Our question concerns SiO2 (I-42d): for which pressure is its lattice parameter a equal to 4.7319 Å, within a tolerance of 0.0400 Å? We answer it by calculation, using Quantum ESPRESSO 7.5 with PBE. The available settings are limited to 0, 2.5, 5 and 7.5 GPa, and the answer must be sought among these.

At 0 GPa, the calculated value is 5.0262 Å. Our result is too high, and we use what is known to decide the next step. As pressure usually shortens the lattice parameters, the appropriate setting is 5 GPa. With it we obtain 4.6363 Å.

The target lies between the results at 0 GPa and 5 GPa, so we next try 2.5 GPa, which lies between them. It gives 4.8133 Å. No available setting gives a result within the tolerance. The neighbouring settings 2.5 GPa and 5 GPa give results on either side of the target of 4.7319 Å, yet both miss it. Of these, 2.5 GPa comes closest, with 4.8133 Å. Interpolating linearly between them, we would expect the target at about 3.6 GPa.